# Search among sheets that contain sulfur for a given minimum direct gap

Goal: a minimum direct gap of 1.38 eV, within 0.04 eV, among 11 sheets that contain sulfur. One candidate per run, calculated with r2SCAN+rVV10 in VASP 6.6.1.

Earlier calculations give the mean nearest-neighbour distance of each candidate:

| candidate | form | mean nearest-neighbour distance (Å) |
|---|---|---|
| WTeS | single layer | 2.5251 |
| PtSeS | parallel, Se over S | 2.4379 |
| Sn2SeS | 3 layers | 2.6294 |
| Mo2Se3S | single layer | 2.4650 |
| BiSbTe2S | single layer | 2.9718 |
| Ge2Sb2S5 | single layer | 2.6700 |
| SnPS3 | single layer | 2.1987 |
| PdS2 | 2 layers | 2.1640 |
| Pt2Se3S | single layer | 2.4525 |
| GeSnS3 | single layer | 2.2891 |
| Hf2TiS6 | single layer | 2.4664 |

In earlier results on sheets that contain sulfur, mean nearest-neighbour distances and minimum direct gaps mostly move in opposite directions, a larger mean nearest-neighbour distance going with a smaller minimum direct gap. The search relies on this.

The first candidate is GeSnS3, with a minimum direct gap of 2.23 eV. Too high. A candidate with a larger mean nearest-neighbour distance is next, Ge2Sb2S5 (2.6700 Å), which gives 0.77 eV. From a straight line through the last two runs, the target lies near a mean nearest-neighbour distance of 2.5109 Å. WTeS (2.5251 Å) is nearest among the rest and gives 1.68 eV. The linear estimate from the last two results is a mean nearest-neighbour distance of about 2.5729 Å. The closest candidate left is Sn2SeS, at 2.6294 Å, which gives 1.37 eV. This crystal is the match, found after four runs.